**Si6GeC5 (P3m1): matching a target volume per atom by adjusting the pressure**

This search asks which pressure gives Si6GeC5 (P3m1) a volume per atom of 12.111 Å³, within 0.020 Å³. The calculations are done with rev-vdW-DF2 in VASP. Runs can be done at 0, 1.5, 3 and 4.5 GPa, but not at any setting in between or beyond.

The first run, at 0 GPa, gives 12.243 Å³. Physics helps here: pressure lowers the volume per atom. As the current value is too high, we move to 3 GPa. The result is 11.974 Å³.

From a straight line through the two latest results, the target should be reached at about 1.5 GPa. Running at 1.5 GPa, the nearest option, gives 12.100 Å³. That is close enough to the target of 12.111 Å³, so the search ends after three runs.